**Matching a Fermi velocity within crystals that contain selenium**

Among 13 crystals that contain selenium, one with a Fermi velocity of 3.4 ×10⁵ m/s (tolerance 0.1 ×10⁵ m/s) is wanted. Candidates are calculated singly with LDA in Quantum ESPRESSO 7.5. The crystal structures were relaxed beforehand with rev-vdW-DF2. Known values of the mean atomic mass for the candidates:

| candidate | mean atomic mass (u) |
|---|---|
| PdTeSe (P3m1) | 104.33 |
| FeSe (rock salt) | 67.41 |
| TiSeS (P3m1) | 52.97 |
| TiSe2 (CdI2 type) | 68.60 |
| TaSe2 (CdI2 type) | 112.96 |
| CrSe2 (CdI2 type) | 69.98 |
| SnSe (NiAs type) | 98.84 |
| GePbSeC (R3m) | 92.70 |
| Hg2SeS (Amm2) | 128.05 |
| TiTeSe (P3m1) | 84.81 |
| HfTeSe (P3m1) | 128.35 |
| CdSnSe2 (P4mm) | 97.27 |
| PtTeSe (P3m1) | 133.88 |

Previous results for crystals that contain selenium show mean atomic mass and Fermi velocity rising together in most cases, with a higher mean atomic mass usually paired with a higher Fermi velocity. This guides the selection. The first candidate is CdSnSe2, with a Fermi velocity of 4.2 ×10⁵ m/s. Since the value is too high, we choose TiTeSe, whose mean atomic mass is lower at 84.81 u. The result is 3.6 ×10⁵ m/s. The result is above the target. We move to a lower mean atomic mass and try CrSe2 (69.98 u), which gives 3.4 ×10⁵ m/s. This is the crystal the search was looking for.